### Which of the crystals of space group P-3m1 has the desired elastic constant C33

Among 13 crystals of space group P-3m1, the task is to identify a crystal whose elastic constant C33 equals 379 GPa within 20 GPa. Each candidate in turn is calculated with SevenNet-0 in SevenNet 0.13.0. Earlier calculations give the volume per atom for each candidate, as shown in the following table.

| candidate | volume per atom (Å³) |
|---|---|
| Hf3Mo3C2N4 | 11.4 |
| CrW2MoN4 | 9.9 |
| Hf2TeN2 | 16.4 |
| Zr2NbCN2 | 12.2 |
| Fe8CoNi3 | 10.4 |
| Co2NiRu3 | 12.1 |
| Au5PdSn6 | 23.4 |
| Ba2CaHf3O9 | 14.5 |
| Cd2SnSe3 | 25.1 |
| Co3Cu2 | 12.7 |
| Zr2NbO6 | 11.1 |
| Ba3Ti2SnO9 | 13.6 |
| Nb2CrWN4 | 10.5 |

Earlier results suggest a useful rule for crystals of space group P-3m1: where the volume per atom is larger, the elastic constant C33 is mostly lower. The search followed this rule in choosing candidates.

Starting with Nb2CrWN4, the calculated elastic constant C33 is 494 GPa.

This is too high, so a crystal with a larger volume per atom is tried next: Ba3Ti2SnO9, whose volume per atom is 13.6 Å³. It gives 286 GPa.

A linear estimate from the two most recent results places the target near a volume per atom of 12.2 Å³. Among the crystals left, Zr2NbCN2, with 12.2 Å³, is closest and yields 384 GPa.

Since this lies within the tolerance, the crystal in question is the one sought, and the search stops after three runs.